The aim here is to find the biaxial strain in the (0001) plane at which AlGa3P4 (R3m) attains a minimum direct gap of 1.546 eV, to within 0.030 eV. The minimum direct gap is computed with revTPSS in VASP. The crystal structures entering these calculations had been relaxed with PBE in a prior step. Calculations are available only at the following settings: -1.2, 0, +1.2 and +2.4 %.

The first run, at 0 %, gives 1.762 eV.

This is too high, and a single run does not show which way to go, so a second run is made at +1.2 %. It gives 1.526 eV. This meets the target of 1.546 eV within the tolerance, which concludes the search after two runs.